Adjusting the biaxial strain in the (0001) plane until CoCu5Sn6 (R-3) has the wanted density

The question is at which biaxial strain in the (0001) plane the density of CoCu5Sn6 (R-3) reaches 8.15 g/cm³, within 0.03 g/cm³. I answer it with PBE calculations in GPAW 26.7.0. I can run the calculations at -3, -1.5, 0, +1.5 and +3 % and at no other settings.

I start at 0 % and get 8.00 g/cm³.

At this point the result is too low, and stretching a crystal usually lowers its density. That points to -1.5 %, and the run there gives 8.14 g/cm³. This meets the target 8.15 g/cm³ within the tolerance, so no further runs are needed.